The task is to find, among 10 films with (11-20) faces, a crystal whose ionisation energy is 6.33 eV within 0.07 eV. Each candidate is computed in turn with HSE06@PBE in GPAW. All geometries come from an earlier relaxation with r2SCAN.

Earlier calculations give the following values of band gap for the candidates.

| candidate | crystal structure | film | band gap (eV) |
|---|---|---|---|
| PbS(11-20) | P6_3mc | 8.2 Å | 1.66 |
| Cs2O(11-20) | R-3m | 8.3 Å | 2.02 |
| MgS2(11-20) | R-3m | 3.9 Å | 2.78 |
| LiNbO3(11-20) | R3c | 10.3 Å | 5.12 |
| AlGa2AsP2(11-20) | P3m1 | 7.9 Å | 1.91 |
| MgCd2Te2Se(11-20) | P3m1 | 8.9 Å | 2.43 |
| SiSn(11-20) | wurtzite | 6.3 Å, H-capped | 2.57 |
| MgZnO2(11-20) | P-6m2 | 7.0 Å | 3.00 |
| MgCdSeS(11-20) | P3m1 | 6.3 Å | 3.31 |
| Mg3HgSe2S2(11-20) | P3m1 | 4.1 Å | 3.51 |

Earlier results for films with (11-20) faces show that those with a larger band gap mostly have a higher ionisation energy. This guides the choice of the next candidate. A first calculation on MgCdSeS(11-20) returns 6.79 eV. Too high, then. Next is MgS2(11-20), whose band gap of 2.78 eV is smaller, and it yields 6.33 eV. With this crystal the search ends after two runs.